The goal is a band gap of 2.31 eV for NaGeNO (Pca2_1), with a tolerance of 0.01 eV, and the setting we vary is the thickness of a film with (100) faces. Each run is a PBEsol calculation in GPAW. The set of possible runs is limited to 5.6, 8.4, 11.2 and 14 Å.

Starting at 5.6 Å, the result is 2.22 eV. So the opening run was at the edge of the range, and it gave too low a value. There is no room to go further out, which means every remaining candidate is on one side. We take 11.2 Å next and get 2.31 eV. That is within the tolerance, so the search ends here, after two runs.